## Searching sheets that contain tungsten for a target electron affinity

The question here is which of 10 sheets that contain tungsten has an electron affinity of 3.80 eV, within 0.08 eV, with the electron affinity calculated for one candidate at a time at the optB88-vdW level in CP2K.

The mean nearest-neighbour distance of each candidate is known from earlier calculations and is listed in the following table.

```json
[
  {"candidate": "WTe2", "form": "2 layers", "mean nearest-neighbour distance (Å)": 2.77},
  {"candidate": "W2Se3S", "form": "2 layers", "mean nearest-neighbour distance (Å)": 2.49},
  {"candidate": "W3Se4S2", "form": "single layer", "mean nearest-neighbour distance (Å)": 2.48},
  {"candidate": "WSe2", "form": "5 layers", "mean nearest-neighbour distance (Å)": 2.56},
  {"candidate": "WMoO4", "form": "single layer", "mean nearest-neighbour distance (Å)": 2.03},
  {"candidate": "WMoSe4", "form": "2 layers", "mean nearest-neighbour distance (Å)": 2.56},
  {"candidate": "WMoTe4", "form": "single layer", "mean nearest-neighbour distance (Å)": 2.79},
  {"candidate": "WMoBr4O4", "form": "single layer", "mean nearest-neighbour distance (Å)": 2.06},
  {"candidate": "WMoS4", "form": "single layer", "mean nearest-neighbour distance (Å)": 2.42},
  {"candidate": "WS2", "form": "turned 180°, S over W", "mean nearest-neighbour distance (Å)": 2.43}
]
```

Earlier results for sheets that contain tungsten show that those with a larger mean nearest-neighbour distance mostly have a smaller electron affinity, and this trend guided the choice of candidates. The search starts with WMoO4, for which the calculation gives 5.78 eV. As the result exceeds the target, the search turns to a crystal with a larger mean nearest-neighbour distance, namely WSe2 (2.56 Å), and obtains 3.96 eV. Because the last value is too high, WTe2 is chosen next for its larger mean nearest-neighbour distance of 2.77 Å, yielding 3.79 eV. This crystal is therefore the one that was sought, and the search ended there.